We want to find the pressure at which Na2PdC2 (P-3m1) has a lattice parameter c of 5.18 Å, within 0.01 Å. To find it, we use calculations with r2SCAN, carried out in VASP. Calculations are available only at the following settings: 0, 2.5, 5 and 10 GPa.

Our starting point is 0 GPa, which gives 5.24 Å. The value so far is too high. Since pressure usually shortens the lattice parameters, the next setting should lie on the side this indicates, so we try 2.5 GPa. It gives 5.23 Å. The change was in the right direction but not large enough. So we move further, to 5 GPa, which gives 5.21 Å. From a straight line through the two most recent results, the target lies at about 8.7 GPa. So the next run is at 10 GPa, the nearest available setting. It gives 5.18 Å. That is close enough to 5.18 Å, and the search stops after four runs.